Adjusting the biaxial strain in the (010) plane to obtain a chosen volume per atom for ZrNiGe2 (Pmn2_1)

Using MACE with MACE-MPA-0, runs at several settings were made to find the biaxial strain in the (010) plane at which the volume per atom of ZrNiGe2 (Pmn2_1) is 16.136 Å³, within 0.030 Å³. Only the settings -2, -1, 0, +1 and +2 % were available for the runs.

At 0 %, the first calculation gives 16.357 Å³.

It is known that stretching a crystal usually gives it more volume. As the current value was too high, this pointed towards −2 %, and that run returned 16.124 Å³.

As this falls within the allowed deviation from 16.136 Å³, the search stopped here, having taken two runs in total.

From interpolation between the runs, the setting that gives exactly 16.136 Å³ is about −1.90 %.